**The minimum direct gap of BaSrTi2O6 (P4/mmm) as a function of biaxial strain in the (110) plane, and where it hits the target**

At which biaxial strain in the (110) plane does the minimum direct gap of BaSrTi2O6 (P4/mmm) reach 1.87 eV, within 0.01 eV? We answer this with optB88-vdW calculations in CP2K. The crystal structures had been relaxed with PBE before these calculations. Only the settings -3, -2, -1 and 0 % are available, so the search is limited to these values.

The search opens with a run at 0 %, which gives 2.01 eV.

The value from the first run, made at the extreme setting, is too high. With only one direction left, we take -1 % next. The result is 1.99 eV.

The step helped but was too small. A run further along, at -3 %, gives 1.87 eV.

The result matches the target within the tolerance, so we stop here.